Which of 9 films with (11-20) faces has a surface energy of 1.0 J/m², within 0.1 J/m²? Runs with MACE-MPA-0+D3(BJ) in MACE test one candidate at a time.

The mean nearest-neighbour distance of every candidate is known from earlier calculations:

| candidate | crystal structure | film | mean nearest-neighbour distance (Å) |
|---|---|---|---|
| GaInP2(11-20) | P3m1 | 4.0 Å | 2.356 |
| AlP(11-20) | wurtzite | 5.8 Å | 2.316 |
| Li2NbBiO6(11-20) | R-3 | 5.2 Å | 1.957 |
| ScAlGaN3(11-20) | P3m1 | 6.4 Å | 1.893 |
| Ti2Pt2SiGe(11-20) | R3m | 6.2 Å | 2.495 |
| In5Sb2As3(11-20) | R3m | 6.6 Å | 2.667 |
| Cd2PCl(11-20) | P3m1 | 8.6 Å | 2.531 |
| LaGaO3(11-20) | R-3c | 5.5 Å | 2.010 |
| GaInSb2(11-20) | R3m | 8.9 Å | 2.695 |

Among films with (11-20) faces, a larger mean nearest-neighbour distance mostly goes with a lower surface energy, according to earlier results. We use this to choose the next candidate.

1. The search starts with GaInP2(11-20). Result: 0.7 J/m².
2. Below the target. Next candidate: AlP(11-20), with a smaller mean nearest-neighbour distance of 2.316 Å. Result: 1.0 J/m².

This is the crystal we were looking for. No further candidate is needed.